### Choosing the strain along [11-20] under uniaxial stress that gives InGaZnO4 (R3m) a wanted mean nearest-neighbour distance

The question is at which strain along [11-20] under uniaxial stress the mean nearest-neighbour distance of InGaZnO4 (R3m) reaches 1.9776 Å, within 0.0005 Å. Calculations with r2SCAN in the unnamed plane-wave code answer it. Runs can be carried out at -4.5, -3, -1.5 and 0 % and at no other settings.

A first calculation at 0 % yields 1.9811 Å. The current value is too high. From physics, stretching a crystal usually moves its atoms apart. The search therefore moves to -1.5 %. This run gives 1.9778 Å. This is within the tolerance of the target. The search stops here.